For Ca2HN (P-3m1), the strain along [0001] under uniaxial stress is sought at which the band gap comes to 1.546 eV, with a tolerance of 0.007 eV. The runs are PBEsol calculations performed in Quantum ESPRESSO 7.5. Within the present scheme, calculations are possible exclusively at -3, -2, -1 and 0 %.

Starting at 0 %, the calculation returns 1.644 eV.

The search began at an extreme of the available settings. The value obtained there was too high, which leaves only settings on one side. Of these, -1 % is taken next and gives 1.594 eV.

Linear estimation from the last two results places the target near -2.0 %. The closest setting available is -2 %, where the value is 1.546 eV.

This meets the target: at -2 % the value is 1.546 eV, after three runs in total.